# Screening silicon-doped crystals that contain nitrogen for a specified substitution energy

Find, among 8 silicon-doped crystals that contain nitrogen, one with a substitution energy of 4.29 eV within 0.30 eV. Each candidate is calculated in turn with PBEsol in VASP. Below, distance to the site's neighbours for each candidate, taken from earlier calculations.

```json
[
  {"candidate": "InAlN2", "crystal structure": "Cm", "defect": "Si-doped, +1% biaxial strain in the (10-10) plane, cell of 32 atoms", "mean distance to neighbours (Å)": 2.4144},
  {"candidate": "AlGaAsN", "crystal structure": "P3m1", "defect": "Si-doped, cell of 32 atoms", "mean distance to neighbours (Å)": 2.2951},
  {"candidate": "BN", "crystal structure": "wurtzite", "defect": "Si-doped, −0.75% biaxial strain in the (0001) plane, cell of 36 atoms", "mean distance to neighbours (Å)": 1.8197},
  {"candidate": "Ga3PN2", "crystal structure": "P3m1", "defect": "Si-doped, cell of 36 atoms", "mean distance to neighbours (Å)": 1.7752},
  {"candidate": "Sc3Al2N5", "crystal structure": "C2/m", "defect": "Si-doped, cell of 30 atoms", "mean distance to neighbours (Å)": 2.3872},
  {"candidate": "TiMoCN", "crystal structure": "P3m1", "defect": "Si-doped, cell of 32 atoms", "mean distance to neighbours (Å)": 2.3652},
  {"candidate": "Ga5InN6", "crystal structure": "R3", "defect": "Si-doped, cell of 24 atoms", "mean distance to neighbours (Å)": 1.7778},
  {"candidate": "Ge3N4", "crystal structure": "P6_3/m", "defect": "Si-doped, cell of 28 atoms", "mean distance to neighbours (Å)": 1.7514}
]
```

Earlier results for silicon-doped crystals that contain nitrogen show that a larger distance to the site's neighbours mostly goes with a higher substitution energy. This guides the choice.

The first candidate is Si-doped Ge3N4, with a substitution energy of −2.39 eV. To bring the value up, we choose a larger distance to the site's neighbours. Si-doped AlGaAsN has 2.2951 Å and gives 0.48 eV. This is too low, so a crystal with a larger distance to the site's neighbours comes next: Si-doped InAlN2, with a distance to the site's neighbours of 2.4144 Å. It gives 4.38 eV. Its value matches 4.29 eV within the tolerance, so this is the crystal looked for.